### Matching a wanted band gap among crystals of space group Cm that contain oxygen

Goal: find which of 11 crystals of space group Cm that contain oxygen has a band gap of 3.948 eV, within 0.200 eV. Candidates are calculated one at a time with vdW-DF-cx in SIESTA. Earlier calculations have already provided the mean nearest-neighbour distance of every candidate:

| candidate | mean nearest-neighbour distance (Å) |
|---|---|
| GePbO2 | 2.053 |
| Mg2Zn3CdO6 | 2.002 |
| HfCu2SnO4 | 2.104 |
| Ta3NbN4O4 | 1.948 |
| Na2HfSnO4 | 2.132 |
| Sc2HfGeO7 | 1.893 |
| TaNb3N4O4 | 1.947 |
| Mn3TlAuO8 | 1.928 |
| BaSn3O4 | 2.220 |
| Sc2AlGaO6 | 1.909 |
| CaSn3O4 | 2.206 |

The choice is guided by earlier results for crystals of space group Cm that contain oxygen: there, a larger mean nearest-neighbour distance mostly means a smaller band gap.

We start with HfCu2SnO4. Its band gap comes out as 0.000 eV. The result is below the target, so the next candidate has a smaller mean nearest-neighbour distance. Sc2HfGeO7, at 1.893 Å, gives 4.358 eV. Linear estimate from the last two results: mean nearest-neighbour distance about 1.913 Å. Nearest remaining: Sc2AlGaO6, with 1.909 Å, giving 3.814 eV. This is the crystal that was looked for, and the search ends.